## Effective electron mass of crystals that contain gallium: locating a target value

Which of the 11 crystals that contain gallium has an effective electron mass of 0.315 mₑ, within 0.010 mₑ, is found by calculating candidates in turn with GLLB-SC in GPAW. The structures used here are those relaxed with PBEsol. Earlier calculations give the band gap for each candidate, as listed below.

```
candidate,structure,band gap (eV)
GaAl3As4,P-43m,1.90
AlGaO3,R3c,6.45
ScGaO3,P6_3/mmc,5.37
Ga2InP3,P3m1,1.87
GaAlN2,R3m,4.35
GaBP2,P3m1,0.72
Ga3AlAs4,P-43m,1.48
MgGa2GeN4,I-4,3.45
GaP,zinc blende,2.52
GaInP2,P-4m2,1.85
AlGaInB5N8,Pm,4.09
```

Within crystals that contain gallium, earlier results show that candidates with a larger band gap mostly have a larger effective electron mass. The next candidate is chosen accordingly. For GaInP2, the first candidate, the calculated effective electron mass is 0.117 mₑ. Too low. Next is a crystal with a larger band gap, namely AlGaInB5N8 (4.09 eV), which gives 0.669 mₑ. Linear estimate: band gap about 2.65 eV. Nearest remaining candidate: GaP, 2.52 eV. Result: 0.316 mₑ. This is the crystal that was looked for. The search took three runs.